Among 15 crystals that contain strontium, one with a maximum zone-centre phonon frequency without LO shift of 425.01 cm⁻¹, within 20.00 cm⁻¹, is to be found. Candidates are calculated one at a time with PBEsol in the unnamed plane-wave code.

Earlier calculations give the following values of bulk modulus for the candidates.

| candidate | bulk modulus (GPa) |
|---|---|
| SrCd4 (I4/mmm) | 44.9 |
| SrPt6B2 (P6/mmm) | 179.8 |
| BaSrHf2O6 (Fm-3m) | 170.3 |
| Sr2ScNbO6 (P4/mmm) | 161.6 |
| SrNiAgAs2 (I-4m2) | 80.7 |
| Sr2SiGeN4 (I-4) | 126.7 |
| SrZn2O3 (Immm) | 130.5 |
| SrHf2PbO6 (Imm2) | 165.2 |
| SrHf2PbO6 (P4/mmm) | 173.4 |
| SrCaSb (I4/mmm) | 34.4 |
| SrCu2N2 (P2/m) | 92.4 |
| Sr2ClF3 (R3m) | 44.2 |
| BaSrZr2O6 (Pmm2) | 154.2 |
| SrSi2 (CdI2 type) | 59.2 |
| Sr3Si2Sb4 (C2/c) | 36.1 |

Among crystals that contain strontium, a higher bulk modulus has mostly gone with a higher maximum zone-centre phonon frequency without LO shift in earlier results. The choice is guided by this.

The search starts with SrCd4, for which a maximum zone-centre phonon frequency without LO shift of 152.63 cm⁻¹ is obtained. The value lies below the target. A higher bulk modulus is therefore sought, and SrCu2N2, at 92.4 GPa, gives 696.34 cm⁻¹. Linear estimate: a bulk modulus of about 68.7 GPa. Nearest remaining candidate: SrSi2, at 59.2 GPa. Result: 417.44 cm⁻¹. This crystal matches the target, so the search is stopped. Total: three runs.